ZrHfO4 (P-4m2): finding the pressure that gives a chosen maximum zone-centre phonon frequency without LO shift

For ZrHfO4 (P-4m2), the maximum zone-centre phonon frequency without LO shift depends on the pressure. Runs with PET-OMat-S in UPET 0.3.1 are used to find where it equals 671 cm⁻¹, within 2 cm⁻¹. Runs are possible at 0, 3, 6, 9 and 12 GPa and at no other setting.

The first run, at 0 GPa, gives 640 cm⁻¹. The opening run sat at one end of the range of settings. Its value is too low. This leaves only the settings on one side. The search continues with 3 GPa, which yields 650 cm⁻¹. A straight line through the last two runs reaches the target at about 9.3 GPa. The nearest available setting is 9 GPa, and it gives 671 cm⁻¹. With this result the target is met within the tolerance. In total the search took three runs.